Among 14 crystals of space group I4/mmm, I looked for one with a transverse speed of sound of 11.17 km/s within 0.10 km/s, calculating the transverse speed of sound with PBEsol in the unnamed code for one candidate at a time. From earlier calculations, I compiled the mean nearest-neighbour distance of all candidates, as listed below.

| candidate | mean nearest-neighbour distance (Å) |
|---|---|
| LiHf2 | 3.0029 |
| YSc2AlN4 | 2.1401 |
| V2Al | 2.5474 |
| Cs3KI2Cl2 | 3.4834 |
| C | 1.5161 |
| CoGe2 | 2.5332 |
| Sr2SiO4 | 2.0199 |
| ThRu2Ge2 | 2.5981 |
| Nb8Ru | 2.7721 |
| WSi2 | 2.5942 |
| Ti2NbN3 | 2.0928 |
| NiCu2Ag | 2.5794 |
| CuPdSn | 2.6368 |
| Al2NiPt5 | 2.6938 |

For crystals of space group I4/mmm, previous results indicate that the transverse speed of sound is mostly lower when the mean nearest-neighbour distance is larger. This guided my selection.

I started the search with CoGe2, whose transverse speed of sound came out as 1.94 km/s. This is too low, so I turned to a crystal with a smaller mean nearest-neighbour distance: C, whose mean nearest-neighbour distance is 1.5161 Å. It gave 11.22 km/s. The crystal thus meets the criterion, and the search was complete after two runs.